**The strain normal to the plane of Zn9Cd (Amm2) as a function of biaxial strain in the (001) plane**

We searched for the biaxial strain in the (001) plane that brings the strain normal to the plane of Zn9Cd (Amm2) to -1.54 % within 0.20 %, calculating each setting with r2SCAN in VASP. The available runs are restricted to -1.5, -0.75, +0.75 and +1.5 %, and intermediate settings were not computed.

A first calculation at -1.5 % yields 3.21 %.
It is known that a crystal that is stretched in a plane usually gets thinner across it. As the value so far is too high, the search turned to +0.75 %, where the result was -0.81 %.
By a linear estimate from the last two results the target lies near +1.16 %, so the next run was at +1.5 %, the closest available, giving -1.67 %.
This is within the tolerance, which ends the search after three runs.

Taken together, the runs described above are shown in the table below in the sequence in which they were done.

```
strain (%)  normal strain (%)
-1.5                     3.21
0.75                    -0.81
1.5                     -1.67
```